The task is to find the shear strain between [001] and [110] at which the minimum direct gap of AlAs (zinc blende) reaches 2.88 eV, within 0.01 eV. HSE06 calculations in VASP provide the answer. Before these runs, r2SCAN relaxes each crystal structure. The setup permits calculations at 0, +1.5, +3 and +4.5 % and at no other settings.

A first calculation at +4.5 % returns 2.62 eV. The search opens at the extreme end of the range, and the result there is too low. That leaves settings on one side only. We run +3 % next and obtain 2.72 eV. The straight line through the two latest runs hits the target at about +0.6 %. We take 0 %, the nearest setting, and obtain 2.88 eV. That result meets the tolerance, and the search ends after three runs.